Selecting from crystals that contain carbon by shear modulus

Using SevenNet-l3i5 in SevenNet 0.13.0, the shear modulus is calculated for candidates from 10 crystals that contain carbon in turn until one lies within 5.00 GPa of 31.09 GPa.

For each candidate, the formation energy from earlier calculations is given below.

| candidate | structure | formation energy (eV/atom) |
|---|---|---|
| ZrTi2C | Cmmm | -0.5191 |
| Ti4C3N | Pm-3m | -1.1670 |
| Zr2HfCN2 | I4/mmm | -1.5161 |
| Al2CO | R3m | -1.1495 |
| Ti3Nb3Al2C4 | P3m1 | -0.7208 |
| Nb7WCN5 | Amm2 | -0.7384 |
| TaGeSnC | P3m1 | 0.6031 |
| MgTiInC | P-6m2 | -0.2396 |
| SiCO4 | Cc | -1.7956 |
| TiV4CN4 | P3m1 | -1.0726 |

The candidates are crystals that contain carbon. For such crystals that contain carbon, earlier results link a higher formation energy with a lower shear modulus in most cases. The choice relies on this link.

The search starts with SiCO4, which gives 47.14 GPa. The result is too high, so the next candidate has a higher formation energy: Zr2HfCN2, at -1.5161 eV/atom. It gives 137.93 GPa. The result for Zr2HfCN2 moved away from the target, against the rule of thumb, so formation energy alone does not decide the outcome. The search continues. To bring the value down, MgTiInC is calculated next, with a higher formation energy of -0.2396 eV/atom. It yields 28.36 GPa. This crystal meets the target, which ends the search.